At which biaxial strain in the (001) plane the volume per atom of Fe4Ni3 (Immm) reaches 11.319 Å³, within 0.020 Å³, is determined below by a series of SevenNet-l3i5 calculations in SevenNet. The available runs are restricted to the settings -3.6, -2.4, -1.2 and 0 %.

The first run, at -1.2 %, gives 11.188 Å³. As the current value is too low and stretching a crystal usually gives it more volume, the search moves to 0 %. The result there is 11.326 Å³.

This lies within the tolerance, and the search is complete after two runs. The setting for exactly 11.319 Å³, interpolated between the runs, is about -0.06 %.